Among 13 films that contain indium, one with a surface energy of 0.8 J/m² is sought. The tolerance is 0.1 J/m². Candidates are calculated one after the other with PET-OMAD-S in UPET 0.3.1. Each candidate already has a calculated mean nearest-neighbour distance. The values are as follows.

```
candidate           crystal structure    film  mean nearest-neighbour distance (Å)
In2CS(11-20)                      R3m   7.6 Å                                 2.24
AlInO3(10-10)                P6_3/mmc   8.5 Å                                 1.91
AlInSbN(11-20)                    R3m   3.9 Å                                 2.07
GaInSb2(11-20)                    R3m   4.5 Å                                 2.66
GaInSbAs(010)                    Pmm2   6.6 Å                                 2.61
AlGaInN3(11-20)                  P3m1   6.6 Å                                 1.89
Al3InBAs5(11-20)                  R3m   3.9 Å                                 2.31
InAlN2(11-20)                     R3m   5.0 Å                                 1.90
GaIn2N3(100)                   Cmc2_1  10.4 Å                                 2.00
AlGaIn2N4(010)                     Cm   6.7 Å                                 1.92
Al2GaIn3As3P3(010)                 Cm  12.3 Å                                 2.42
In3SbAsP(010)                      Cm   6.5 Å                                 2.60
In3SbAs2(100)                    Imm2   8.9 Å                                 2.66
```

Earlier results cover films that contain indium. In them, a lower surface energy usually accompanies a larger mean nearest-neighbour distance. That trend guides which candidate comes next.

1. The opening candidate is GaInSbAs(010), with a result of 0.5 J/m².
2. The value falls short. A smaller mean nearest-neighbour distance should help. Al2GaIn3As3P3(010) has 2.42 Å and gives 0.7 J/m².

This is the crystal sought. The search is complete.